This record covers a search among 12 crystals of space group P3m1 for a minimum direct gap of 2.26 eV within 0.20 eV. The minimum direct gap of each candidate was calculated individually, using AM05 in SIESTA. From earlier calculations, the volume per atom was available for every candidate:

```
candidate  volume per atom (Å³)
Cd4Se3S                    27.8
Zn6Se5S                    22.0
ZnBeO2                      9.3
MgPbS2                     28.9
CsTlSnF6                   20.6
AlGa5P6                    20.5
AlGa5As6                   23.2
AgSbSe2                    29.7
AlGa5N6                    11.3
AlBN2                       8.2
Mg3CdO4                    13.2
MgZnPI                     28.1
```

The choice was guided by earlier results for crystals of space group P3m1, among which a larger volume per atom mostly went with a smaller minimum direct gap.

AlGa5As6 was calculated first. Its minimum direct gap came out at 0.57 eV. With the result too low, the search moved to a smaller volume per atom: Mg3CdO4 (13.2 Å³), which gave 1.23 eV. Too low. The next candidate, AlBN2, had a smaller volume per atom (8.2 Å³) and gave 5.15 eV. A linear estimate from the last two results placed the target near a volume per atom of 11.9 Å³. The closest remaining candidate, AlGa5N6 at 11.3 Å³, returned 2.19 eV. The requirement was met, and no further crystals were examined.